Which of 11 films that contain carbon has a surface energy of 2.5 J/m², within 0.1 J/m²? The surface energy is calculated with MACE-MPA-0 in MACE, one candidate at a time. Values of mean nearest-neighbour distance for the candidates are known from earlier calculations and are given in the following table.

| candidate | crystal structure | film | mean nearest-neighbour distance (Å) |
|---|---|---|---|
| TiC(110) | rock salt | 7.6 Å | 2.08 |
| NbCrC2(11-20) | P-6m2 | 8.7 Å | 2.01 |
| ZrTa3C4(010) | P2_1/m | 8.0 Å | 2.16 |
| Hf2InC(10-10) | P6_3/mmc | 14.4 Å | 2.45 |
| Hf2TiWC4(010) | C2/m | 4.8 Å | 2.13 |
| VGaC2(10-10) | P6_3mc | 14.3 Å | 1.90 |
| YC2(001) | I4/mmm | 12.3 Å | 1.68 |
| Ta2VC3(100) | Immm | 9.2 Å | 2.10 |
| TaSi3Ge2C2(11-20) | P3m1 | 8.4 Å | 2.03 |
| Nb2V2CN3(100) | Imm2 | 7.2 Å | 2.04 |
| ZrVC2(11-20) | R-3m | 7.8 Å | 2.08 |

In earlier results for films that contain carbon, the surface energy is mostly higher where the mean nearest-neighbour distance is larger. This was taken as a guide for the search among films that contain carbon.

1. Nb2V2CN3(100) is calculated first: 2.0 J/m².
2. Too low. Next is Hf2TiWC4(010), whose mean nearest-neighbour distance is larger (2.13 Å). Result: 3.0 J/m².
3. Above target, hence a candidate with a smaller mean nearest-neighbour distance: ZrVC2(11-20) (mean nearest-neighbour distance 2.08 Å) gives 2.5 J/m².

This result meets the target of 2.5 J/m², so the crystal sought has been found, after three runs.